### Which of the crystals of space group I-4 meets a target formation energy

Calculations with PBEsol in VASP search 12 crystals of space group I-4 for a formation energy of -2.36 eV/atom, within 0.10 eV/atom, one candidate at a time. Previous calculations fix the mean nearest-neighbour distance of every candidate. The table below gathers these results.

| candidate | mean nearest-neighbour distance (Å) |
|---|---|
| Zr2HfSnO8 | 2.035 |
| Ca2TiGeAs4 | 2.571 |
| AlCuSn2P4 | 2.344 |
| CsP4F13 | 1.740 |
| HfGe2SnO8 | 1.838 |
| MgCdGe2As4 | 2.487 |
| Hg5Te4Se | 2.747 |
| Ga4SbAs5 | 2.496 |
| CdAg2SiTe4 | 2.628 |
| ZrHfVGeO8 | 1.851 |
| BaZrHfPbO6 | 2.206 |
| Si4Ge5Sn | 2.420 |

Earlier results indicate that, within crystals of space group I-4, the formation energy is mostly higher where the mean nearest-neighbour distance is larger. This trend guides the selection.

A calculation for Si4Ge5Sn, the first candidate, yields 0.03 eV/atom. Since the value is too high, the search moves to HfGe2SnO8, whose mean nearest-neighbour distance is smaller at 1.838 Å. Its result is -2.21 eV/atom. That is too high, so the next candidate has a smaller mean nearest-neighbour distance: CsP4F13, at 1.740 Å. It gives -2.42 eV/atom. This crystal is the one the search looks for, so the search ends.